## Target volume per atom of NiPdSi2 (P2_1): scan over biaxial strain in the (100) plane

This search looked for the biaxial strain in the (100) plane at which NiPdSi2 (P2_1) had a volume per atom of 12.637 Å³, within 0.020 Å³. All runs used PBEsol in VASP. Calculations were possible only at 0, +1.5, +3 and +4.5 %, so the search was restricted to these settings.

The search began with a run at +1.5 % and a result of 12.776 Å³.

The next setting followed from physics: stretching a crystal usually gives it more volume. As the value was too high, we ran 0 %, which gave 12.626 Å³. This met the requirement, and no further runs were made.